## The ionisation energy of single layers and a search for a chosen value

Suppose we want a crystal with an ionisation energy of 9.28 eV, give or take 0.10 eV, among 14 single layers. We calculate the ionisation energy of the candidates one by one with PBE0@PBE, using GPAW. The structures themselves come from an earlier relaxation with PBE+D3(BJ), not from the method used for the properties. Before starting, it helps to look at the band gap of the candidates, which earlier calculations have already provided.

```
candidate  band gap (eV)
Zr3Se2S4             2.3
AlCl3                7.8
InTe                 2.9
IO3                  4.1
BiSbBr6              4.0
As2Te3               1.7
Ge2AsP               2.8
InSe                 3.0
InS                  3.4
Bi2TeSe2             2.3
SiGe5P6              3.0
TeI                  2.2
CdMoTeO6             5.5
AuBr                 3.6
```

To choose among the candidates, we relied on a trend seen in earlier results for single layers: a larger band gap mostly goes with a higher ionisation energy.

1. We start with SiGe5P6. Its ionisation energy is 6.34 eV.
2. This is too low, so we next take a crystal with a larger band gap: CdMoTeO6, whose band gap is 5.5 eV. It gives 9.32 eV.

This is the crystal we were looking for, so the search ends here after two runs.